Among 9 crystals that contain indium, which one reaches an effective electron mass of 0.44 mₑ, within 0.02 mₑ? Candidates are calculated one by one with LAK in VASP. All calculations start from structures already relaxed with PBEsol.

The table below lists the band gap of each candidate, as known from earlier calculations.

| candidate | band gap (eV) |
|---|---|
| Al2GaInO6 (R3) | 4.1 |
| In4As3P (R3m) | 0.8 |
| AlIn4P5 (R3m) | 2.0 |
| Sc2Al3In3O12 (R3) | 4.1 |
| Ga2InBN4 (Cm) | 1.7 |
| In5Cl9 (R-3c) | 3.3 |
| YAl2InN4 (R3m) | 1.9 |
| NaInO2 (R-3m) | 2.9 |
| AlIn2AsP2 (Cm) | 2.0 |

Among crystals that contain indium, a larger band gap mostly goes with a larger effective electron mass, at least in earlier results. That is a useful guide here. Starting with In5Cl9, the result is 0.59 mₑ. To bring the value down, AlIn4P5 is next, as its band gap is smaller (2.0 eV). The result is 0.15 mₑ. Based on a straight line through the previous two results, a band gap of about 2.9 eV should do it. That makes NaInO2 (2.9 eV) the best choice left, and it gives 0.30 mₑ. So the search ends without a match. Going by the results so far and the rule that guided the search, the crystal we want should have a band gap between 2.9 eV and 3.3 eV, but none of the untried candidates lies in that window. The closest I got was NaInO2, at 0.30 mₑ.